There are 8 crystals of space group P1 to choose from. We want one with a minimum direct gap of 1.919 eV, give or take 0.050 eV. Each candidate is calculated in turn with HSE06 in the unnamed code. Earlier calculations give the volume per atom of each candidate. The table lists them.

```
candidate,volume per atom (Å³)
Zn2HgSe3,22.7
AlInCu2SeS3,20.8
Zn2HgTe3,27.9
Zn2HgS3,19.8
ZnGa2CdCu2S6,20.1
AlTlCu2SeS3,21.2
AlGaCu2SeS3,19.6
ScAlCu2SeS3,20.7
```

A rule of thumb guides the next pick. In earlier results for crystals of space group P1, those with a larger volume per atom mostly have a smaller minimum direct gap. For ScAlCu2SeS3, the first candidate, the minimum direct gap is 2.808 eV. The result is above the target. We turn to a crystal with a larger volume per atom: Zn2HgSe3, at 22.7 Å³. Its result is 1.224 eV. A linear estimate puts the ideal volume per atom at about 21.8 Å³. Among those left, AlTlCu2SeS3 is nearest with 21.2 Å³. It gives 1.178 eV. AlTlCu2SeS3 breaks the rule of thumb. Its result is further from the target. Other things besides the volume per atom matter. The search continues. To bring the value up, we need a smaller volume per atom. AlInCu2SeS3 has 20.8 Å³ and gives 1.927 eV. So the search has found its crystal. It took four runs.